I wanted to find out which of 9 crystals of space group P6_3/m had a Debye temperature of 144.9 K, within 10.0 K. The candidates were calculated one at a time with PET-MAD-S 1.6 in UPET 0.3.1.

For each candidate, the volume per atom was known from earlier calculations. The values were as follows.

| candidate | volume per atom (Å³) |
|---|---|
| Nb3S4 | 19.6 |
| Ti3S4 | 18.8 |
| Ge3Sb4 | 34.0 |
| Ge3N4 | 12.3 |
| Hf3Ru2 | 19.5 |
| Sn3N4 | 16.8 |
| Si3N4 | 10.4 |
| Sc3Ru2 | 19.8 |
| Ti4Al3 | 16.4 |

Earlier results for crystals of space group P6_3/m showed that those with a larger volume per atom mostly had a lower Debye temperature, and this was used to guide the choice of candidates. First, Si3N4 was calculated, giving a Debye temperature of 940.7 K. The value was too high. The next candidate therefore had a larger volume per atom: Ge3Sb4, with 34.0 Å³, which gave 141.9 K. This was the crystal that was being looked for, so the search ended.